# The biaxial strain in the (0001) plane required for a target density of Zn3SeS2 (P3m1)

Calculations with Stillinger-Weber in LAMMPS 22 Jul 2025 are used to find the biaxial strain in the (0001) plane that brings the density of Zn3SeS2 (P3m1) to 4.418 g/cm³, within 0.010 g/cm³. Calculations are available only at the following settings: -1.5, 0, +1.5 and +3 %.

The first run, at 0 %, gives 4.498 g/cm³. The value so far is too high. Since stretching a crystal usually lowers its density, the next run uses +3 %, which gives 4.352 g/cm³. A straight line through the two latest runs gives about +1.6 %. Rounded to the nearest setting, +1.5 %, the run yields 4.424 g/cm³. The target of 4.418 g/cm³ is thus met within the tolerance, and the search stops here.